We search for the pressure that gives GaB3AsN3 (Cm) a volume per atom of 11.60 Å³ within 0.05 Å³. The volume per atom is calculated with rev-vdW-DF2 in Quantum ESPRESSO. Only the settings 0, 2, 3 and 4 GPa are available for calculation.

Starting at 0 GPa, the result is 12.19 Å³. The last result was too high. The relevant physical fact is that pressure lowers the volume per atom. Accordingly, 2 GPa was chosen next. This run gave 11.63 Å³. The target is met within the tolerance. The search ends with this run.